**The band gap of GaN (zinc blende) as a function of biaxial strain in the (001) plane: locating the target**

For GaN (zinc blende), we are looking for the biaxial strain in the (001) plane that gives a band gap of 2.80 eV within 0.02 eV. Each run is an HSE06@PBE calculation in GPAW. Before these calculations, we relaxed all structures with PBEsol. For now, the set of settings we can run is limited to 0, +0.8, +1.6 and +2.4 %.

At 0 %, the starting point, the result is 3.03 eV.

A value that is too high from the very end of the range narrows things down to one side. Our next run therefore used +1.6 %, and it returned 2.81 eV.

We are now within the tolerance of the target, so no further runs are needed. In total the search took two runs.